Out of 12 crystals that contain selenium, we look for a crystal whose electron–phonon coupling constant comes to 0.84, allowing 0.02. Its electron–phonon coupling constant is computed candidate by candidate with PBEsol in the unnamed code. From earlier calculations, we know the Drude plasma energy of each candidate. The values are collected in the table below.

```
candidate  structure  Drude plasma energy (eV)
Sc2SeS          R-3m                      4.04
Sc2GeSe         R-3m                      2.92
PdSe       NiAs type                      5.08
YSe        rock salt                      6.53
Sc2AsSe         R-3m                      4.77
VSe          WC type                      4.12
PdTeSe          P3m1                      5.32
LaSe       rock salt                      5.51
ScSe       NiAs type                      3.68
Sc2TeSe         R-3m                      3.13
InSe       rock salt                      6.79
Sc2PSe          R-3m                      4.57
```

For crystals that contain selenium, earlier results suggest that the Drude plasma energy and the electron–phonon coupling constant tend to rise together: a higher Drude plasma energy mostly comes with a larger electron–phonon coupling constant. This guides the choice of candidates.

The first candidate is InSe, and its electron–phonon coupling constant comes out as 1.24. Being above the target, the result points toward a lower Drude plasma energy, so we calculate PdSe (5.08 eV) and find 0.85. This is within the tolerance around the target of 0.84, so the crystal sought has been found.